In this section, 12 crystals of space group I4/mmm were searched for one with a bulk modulus of 62.67 GPa to within 6.00 GPa. The runs were made one after another with r2SCAN+rVV10 in the unnamed plane-wave code. Values of the volume per atom, known for each candidate from earlier work, are given in the table below.

| candidate | volume per atom (Å³) |
|---|---|
| TaNbAl2Pb4O12 | 12.1 |
| Ca4P2O | 21.4 |
| CsAuO | 26.0 |
| SrO2 | 13.7 |
| Si | 21.2 |
| Ca4As2O | 22.4 |
| Ba4TaNbAl2O12 | 12.8 |
| Sr4TaNbAl2O12 | 11.9 |
| CsAgO | 26.2 |
| BaO2 | 16.3 |
| Ca4Bi2O | 26.1 |
| Ca4Sb2O | 25.2 |

For crystals of space group I4/mmm, earlier work had found that the bulk modulus tended to be lower when the volume per atom was larger. This served as a guide in choosing candidates. The first candidate was SrO2, whose bulk modulus came out at 91.61 GPa. This was too high, so a crystal with a larger volume per atom was taken next: BaO2, whose volume per atom was 16.3 Å³. It gave 81.87 GPa. A linear estimate from the last two results placed the target near a volume per atom of 21.4 Å³. The closest remaining candidate was Ca4P2O, with 21.4 Å³, which gave 68.47 GPa. This result met the target of 62.67 GPa within the tolerance, so the crystal sought had been identified after three runs.